The question here is which of 16 crystals that contain nitrogen has a band gap of 3.48 eV, within 0.20 eV. The band gap is calculated with revPBE+D3(BJ) in Quantum ESPRESSO 7.5, for one candidate at a time. Before these calculations were made, the structures had been relaxed with a different method, PBE.

The table below lists the mean atomic mass, already known, for each of the candidates.

```
candidate     structure  mean atomic mass (u)
MgSiN2           Pna2_1                    20
In2PN             P-4m2                    69
Si3N4             I-43d                    20
Al3Sb2N            P3m1                    56
Al6Sb4AsN          P3m1                    61
AlGa2In2N5       C222_1                    47
GaAl3N4          P6_3mc                    26
Al3GaP2N2        Cmc2_1                    30
Al3InAs2N2         P3m1                    47
InN         zinc blende                    64
Si3N4             Fd-3m                    20
CuGe2N3          Cmc2_1                    42
GaAlN2            P-4m2                    31
Si3N4              P31c                    20
AlN            wurtzite                    20
Si3N4            P6_3/m                    20
```

Earlier results for crystals that contain nitrogen show that those with a higher mean atomic mass mostly have a smaller band gap. This guides the choice among the candidates.

1. For the first candidate, Al3GaP2N2, the band gap is found to be 0.31 eV.
2. Being too low, this points towards a lower mean atomic mass. The candidate MgSiN2, with a mean atomic mass of 20 u, gives 4.10 eV.
3. Being too high, this points towards a higher mean atomic mass. The candidate GaAl3N4, with a mean atomic mass of 26 u, gives 3.47 eV.

That agrees with 3.48 eV within the tolerance, so this crystal is the one we were looking for.